Target: a lattice parameter c of 5.764 Å for Y2HfGeO7 (Cm), within 0.006 Å. Calculations with r2SCAN+rVV10 in the unnamed code search over pressure. Runs can be made at 0, 2.5, 5, 7.5 and 10 GPa and at no other settings.

The search starts at 5 GPa and gets 5.735 Å. Because pressure usually shortens the lattice parameters, a value that is too low points to 2.5 GPa. That setting gives 5.764 Å. That meets the target of 5.764 Å within tolerance. The search stops here, after two runs.